Ta2GeTe (Imm2): setting the volume per atom by adjusting the biaxial strain in the (010) plane

The aim was a volume per atom of 19.1 Å³ for Ta2GeTe (Imm2), within 0.1 Å³, by adjusting the biaxial strain in the (010) plane. All runs were PBE calculations in CP2K 2026.2. Bear in mind that the only settings available for runs are -3, -1.5, 0, +1.5 and +3 %.

To begin with I did a run at 0 % and got 19.8 Å³. Because stretching a crystal usually gives it more volume, a value that is too high tells you which side of the range to search. I therefore went to -1.5 % and got 19.5 Å³. Going by a straight line through the two most recent runs, the target should lie near -3.5 %. I used the nearest available setting, -3 %, which gave 19.2 Å³. That falls within the tolerance, so no further runs were needed.